# Screening crystals that contain sulfur by Young's modulus

Which of 10 crystals that contain sulfur has a Young's modulus of 59 GPa, within 1 GPa? We calculate the Young's modulus for one candidate at a time with MACE-MPA-0 in MACE.

From earlier calculations, the candidates have these volumes per atom:

<table>
<tr><th>candidate</th><th>structure</th><th>volume per atom (Å³)</th></tr>
<tr><td>ZnNiSeS</td><td>Cm</td><td>19.721</td></tr>
<tr><td>YInS2</td><td>R3m</td><td>26.246</td></tr>
<tr><td>Cd4Se3S</td><td>Pm-3m</td><td>22.998</td></tr>
<tr><td>SiGeCSO</td><td>Cc</td><td>17.144</td></tr>
<tr><td>Li2ScBiS4</td><td>C2/m</td><td>20.019</td></tr>
<tr><td>MnFeS2O8</td><td>Amm2</td><td>12.661</td></tr>
<tr><td>K2BaS2</td><td>P-3m1</td><td>33.295</td></tr>
<tr><td>Hf3P2S3</td><td>P-62m</td><td>18.954</td></tr>
<tr><td>VCuSO2</td><td>P4/mmm</td><td>13.978</td></tr>
<tr><td>Sn7Se5S2</td><td>R-3m</td><td>26.933</td></tr>
</table>

Earlier results for crystals that contain sulfur link the two properties: a larger volume per atom usually means a lower Young's modulus. We use this to choose. We start with SiGeCSO, which gives 78 GPa. We need to come down, so we choose Li2ScBiS4, whose volume per atom is larger, at 20.019 Å³. This gives 56 GPa. A linear estimate from the last two points gives a volume per atom of about 19.627 Å³. Of those left, ZnNiSeS comes nearest, with 19.721 Å³. It gives 57 GPa. That is too low. So we take a crystal with a smaller volume per atom: Hf3P2S3, at 18.954 Å³. It gives 73 GPa. The search stopped after four runs without a match. The guiding rule and the results place the wanted volume per atom between 18.954 Å³ and 19.721 Å³. No untried crystal lies in this interval. The closest value, 57 GPa, belonged to ZnNiSeS.